Calculations with PBE, run in SIESTA 5.4.2, can tell us at which thickness of a film with (11-20) faces the electron affinity of Cs4PBr (R-3m) comes to 0.74 eV, within a tolerance of 0.02 eV. It helps to keep in mind that the calculations cover just 6.2, 9.4, 12.5 and 15.6 Å, and nothing beyond these settings.

The first run, at 15.6 Å, gives 0.81 eV. The first run already used a setting at one end of the available range, and its result came out too high. That leaves only settings on one side to try, so the next run uses 12.5 Å. It gives 0.74 eV. This result is within the tolerance, which brings the search to an end.